Identifying a crystal with a prescribed formation energy among crystals of space group C222

To find a crystal among 10 crystals of space group C222 whose formation energy equals -1.14 eV/atom within 0.07 eV/atom, we calculated the formation energy candidate by candidate using r2SCAN in the unnamed plane-wave code. The following table gives, for each candidate, the volume per atom known from earlier calculations.

| candidate | volume per atom (Å³) |
|---|---|
| CuAuSn8 | 24.6 |
| Ti2TaGe6 | 15.8 |
| Al5InAs6 | 23.7 |
| TiC2O6 | 11.3 |
| HfTi3O8 | 12.1 |
| Ga8AuSb | 19.7 |
| Al5InSb6 | 30.3 |
| Al5InP6 | 21.3 |
| Sn2CO6 | 16.4 |
| Ge3Sn9O16 | 15.2 |

Since earlier results for crystals of space group C222 show that a higher formation energy is mostly found where the volume per atom is larger, the search was directed accordingly.

For the first candidate, Al5InAs6, we obtain a formation energy of -0.59 eV/atom. This is above the target, so we turned to a crystal with a smaller volume per atom, namely Al5InP6 (21.3 Å³), which gives -0.68 eV/atom. As the value lies above the target, the search continued with Ga8AuSb, which has a smaller volume per atom of 19.7 Å³ and gives 0.02 eV/atom. Unexpectedly in light of the rule of thumb, Ga8AuSb brings the value further from the target, implying that more than the volume per atom is involved. We then continued the search. As the value lies above the target, the search continued with HfTi3O8, which has a smaller volume per atom of 12.1 Å³ and gives -3.42 eV/atom. A straight line through the last two results puts the target at a volume per atom of about 17.1 Å³. Of the candidates left, Sn2CO6 comes nearest, with 16.4 Å³. It gives -1.15 eV/atom. With agreement within the tolerance, this crystal is the one sought, found after five runs.